To see at which biaxial strain in the (110) plane Cs2HfCl6 (Fm-3m) attains a volume per atom of 31.256 Å³, within 0.090 Å³, we run a sequence of calculations with PBEsol in VASP 6.6.1. We should keep in mind that runs can only be made at the following settings: -1.5, 0, +1.5 and +3 %.

Starting at 0 %, we find 30.647 Å³.

The value so far is too low. Since stretching a crystal usually gives it more volume, the next setting should lie on the side this indicates, and so we take +1.5 %, which gives 31.281 Å³.

This is within the tolerance, and the search is complete after two runs.

If we interpolate between the runs, the value of exactly 31.256 Å³ falls near +1.44 %.